At which biaxial strain in the (0001) plane does the strain normal to the plane of CuCl (wurtzite) come to 1.120 %, within 0.100 %? Calculations with PBE in GPAW answer the question. Runs exist only at the following settings: -1, -0.5, +0.5 and +1 %.

Starting at +0.5 %, the calculation gives −0.506 %. The current value is too low, and a crystal that is stretched in a plane usually gets thinner across it. The search therefore continues with −1 %, where it finds 1.079 %. That matches the target of 1.120 % within the tolerance, and the search ends after two runs.